## A crystal with a chosen Young's modulus among crystals that contain phosphorus

This search covers 10 crystals that contain phosphorus. The target Young's modulus is 271.35 GPa, within 8.00 GPa. Candidates are calculated one after the other with PBEsol in the unnamed plane-wave code. Earlier calculations give the formation energy of each candidate. The table lists them.

| candidate | formation energy (eV/atom) |
|---|---|
| In4SbP3 (P-43m) | -0.13 |
| Al4PN3 (P3m1) | -1.01 |
| InPO4 (I4_1/amd) | -2.04 |
| AuP2 (P2_1/c) | -0.06 |
| Zn2GaPN4 (I-4) | -0.54 |
| B4AsP3 (R3m) | -0.33 |
| Zn2Sn2Sb3P (C2) | -0.04 |
| In3AsP2 (I-4m2) | -0.20 |
| In2BAsP2 (Cm) | -0.02 |
| Cd2SiSnP4 (I-4) | -0.15 |

Among crystals that contain phosphorus, a higher formation energy mostly goes with a lower Young's modulus, according to earlier results. We use this to choose the next candidate.

Start with AuP2. The run gives 91.62 GPa.

Below the target. Next candidate: Zn2GaPN4, with a lower formation energy of -0.54 eV/atom. Result: 266.16 GPa.

This crystal is the one sought. The search ends.